The aim is to find the biaxial strain in the (10-10) plane at which CuScO2 (R-3m) has a band gap of 2.11 eV, within 0.01 eV. Method: PBEsol in SIESTA. The search is limited to 0, +1, +2 and +3 %, as runs at other settings are not possible.

At 0 % the result is 2.27 eV. Starting at the extreme setting left a value that is too high. Every remaining setting lies on one side. The next run uses +2 % and gives 2.16 eV. A linear estimate from the last two runs puts the target near +2.9 %. The closest setting, +3 %, gives 2.11 eV. This meets the target of 2.11 eV within the tolerance, and the search ends after three runs.